Using the unnamed code with r2SCAN+D3(BJ), we search for the pressure at which H4C9N2O (C2/m) reaches a band gap of 1.516 eV, within 0.020 eV. Calculations are available only at the following settings: 0, 1, 2 and 4 GPa.

The search begins at 0 GPa, where the result is 1.712 eV.
Since the first run already sat at one end of the range of settings and its value was too high, the remaining candidates all lie on one side of it. Of these, 2 GPa comes next, and it gives 1.528 eV.
The search therefore ends after two runs, since the result is within the tolerance.